We looked for the biaxial strain in the (100) plane at which the in-plane stress of YSc2AlN4 (C2) comes to 6.37 GPa, give or take 0.70 GPa. All runs were done with PET-MAD-S 1.6 in UPET 0.3.1. The available runs cover -1.5, -0.75, +0.75 and +1.5 %, and nothing in between or beyond.

The first run, at -0.75 %, gives -3.41 GPa. The value so far is too low. Since more stretching needs more tensile stress, the next setting to try is +0.75 %, which gives 3.35 GPa. A linear estimate from the last two runs points to about +1.42 %. We use +1.5 %, the closest setting available, and get 6.45 GPa. That is within the tolerance, so the search stops here.